Task: find, among 12 crystals that contain bromine, a crystal whose maximum zone-centre phonon frequency without LO shift is 568.9 cm⁻¹ (tolerance 20.0 cm⁻¹). Method: PET-MAD-S 1.6, program: UPET, one candidate per run. The following table lists the mean nearest-neighbour distance of each candidate, known from earlier calculations.

```
candidate,structure,mean nearest-neighbour distance (Å)
KTlBr2,P-3m1,3.32
Sr2PBr,R-3m,3.09
Li4BrN,R-3m,2.11
Cs2Rb2BrCl3,P4mm,3.50
BaSrBrN,R3m,2.84
K2AgBr3,P-3m1,3.11
Cu3Br4F2,I4/mmm,2.16
CuBr,zinc blende,2.45
CaSbBr,Fdd2,2.94
Cs3RbBr4,Im-3m,3.71
Cs2HBr,P4/mmm,3.52
Na2InBr2Cl,P3m1,2.97
```

Earlier results for crystals that contain bromine show that those with a larger mean nearest-neighbour distance mostly have a lower maximum zone-centre phonon frequency without LO shift. This guides the choice of the next candidate.

We start with BaSrBrN. The result is 356.0 cm⁻¹. The value is below the target. The next candidate, Li4BrN, has a smaller mean nearest-neighbour distance of 2.11 Å and yields 654.1 cm⁻¹. Fitting a straight line to the last two results gives a mean nearest-neighbour distance of roughly 2.32 Å. Of those left, CuBr (2.45 Å) is nearest, and its value is 136.4 cm⁻¹. A straight line through the last two results puts the target at a mean nearest-neighbour distance of about 2.17 Å. Of the remaining candidates, Cu3Br4F2 comes nearest (2.16 Å). It gives 568.0 cm⁻¹. The result is within the tolerance, so this is the crystal that was looked for.